For ZnGeO3 (R-3), which strain along [1-100] under uniaxial stress gives a band gap of 2.112 eV within 0.003 eV? Calculations with PBE in VASP decide. Restriction: the setting is limited to -2, -1, 0, +1 and +2 %.

Run 1 (0 %): 2.089 eV. Below the target, with no direction known from a single run. Run 2, at +2 %: 1.988 eV. The step moved away from the target. Reversing, to -1 %, gives 2.107 eV. Since the last step did not go far enough, the next run is further on, at -2 %. Result: 2.120 eV. Between -2 % and -1 % there is no further setting, and the target of 2.112 eV lies between their results. Neither result is within the tolerance. The best available is -1 %, which gives 2.107 eV. Interpolating linearly gives an estimate of about -1.4 % for the target.